At which strain along [1-100] under uniaxial stress does the volume per atom of HfS2 (CdI2 type) come to 21.698 Å³, within 0.030 Å³? This was determined from PBE+D3(BJ) calculations in GPAW 26.7.0. It should be kept in mind that calculations are possible at -2, -1, 0, +1 and +2 % and at no other settings.

At 0 %, a value of 21.556 Å³ is obtained.

The value so far is too low. Since stretching a crystal usually gives it more volume, the next run uses +2 %, which gives 21.837 Å³.

From a straight line through the two most recent results, the target should be met near +1.0 %. The run was made at +1 %, the nearest possible setting, giving 21.697 Å³.

That lies within the tolerance, and no further runs were needed.

A summary of all runs, in the order of execution, is given here.

| strain (%) | volume per atom (Å³) |
|---|---|
| 0 | 21.556 |
| 2 | 21.837 |
| 1 | 21.697 |